Candidates come from a set of 10 crystals that contain scandium, and MACE-MPA-0 calculations in MACE 0.3.16 give the volume per atom of each in turn until one reaches 23.6 Å³, within 0.4 Å³.

For all candidates, the mean atomic mass is available beforehand, as listed below.

```
candidate          mean atomic mass (u)
ScNbAl2Sb2 (Amm2)                    73
KScZr2O6 (Amm2)                      36
ScAlIn2N4 (I-4)                      45
ScAlInN3 (Cc)                        38
Lu2ScAlO6 (I4/m)                     52
ScGaO3 (Pnma)                        33
LaSc2N3 (P-3m1)                      45
ScTlCu2O4 (P-6m2)                    55
ScNbSn4 (I422)                      102
ScNiPtSi2 (I4mm)                     71
```

The choice follows a trend in earlier results for crystals that contain scandium: where the mean atomic mass is higher, the volume per atom is mostly larger as well.

1. A calculation on ScNbAl2Sb2 opens the search and returns 20.0 Å³.
2. Since the value is too low, the next choice is ScNbSn4, with a higher mean atomic mass of 102 u. The calculation returns 23.7 Å³.

With this result, the crystal matches the target, and the search finishes.